This search looks for a crystal with a minimum direct gap of 0.75 eV, within 0.06 eV, among 10 crystals that contain gallium. Each candidate is calculated separately with r2SCAN as implemented in VASP. Structural relaxation preceded the calculations and was carried out with LDA.

The candidates and their known mean atomic mass are listed below.

```
candidate          mean atomic mass (u)
Al4GaCuO8 (F-43m)                  26.4
GaAlAs2 (P3m1)                     61.6
GaIn2Sb3 (Imm2)                   110.8
AlGa5AsP5 (Cm)                     50.4
Ga3AsP2 (P3m1)                     57.7
Ga2Cd3SiO8 (Cm)                    45.2
Ga6Sb2As3P (Pmm2)                  76.5
Ga2InAs3 (Imm2)                    79.8
GaInSb2 (Pmn2_1)                  107.0
CsGaF4 (I-4m2)                     46.4
```

For crystals that contain gallium, earlier results indicate that the minimum direct gap is mostly smaller where the mean atomic mass is higher. This trend is used to select the next candidate.

Ga2Cd3SiO8 is calculated first. Its minimum direct gap is 1.27 eV. As the result lies above the target, AlGa5AsP5 is chosen next for its higher mean atomic mass of 50.4 u. It yields 1.26 eV. This is above the target, so a crystal with a higher mean atomic mass is taken next: Ga3AsP2, with a mean atomic mass of 57.7 u. It gives 1.83 eV. Contrary to expectation from the mean atomic mass, the result for Ga3AsP2 is further from the target. The search proceeds with the remaining candidates. With the value too high, the next choice is Ga6Sb2As3P, whose mean atomic mass of 76.5 u is higher. The calculation gives 0.75 eV. The result agrees with the target of 0.75 eV within the tolerance, and this crystal is therefore the one that was sought.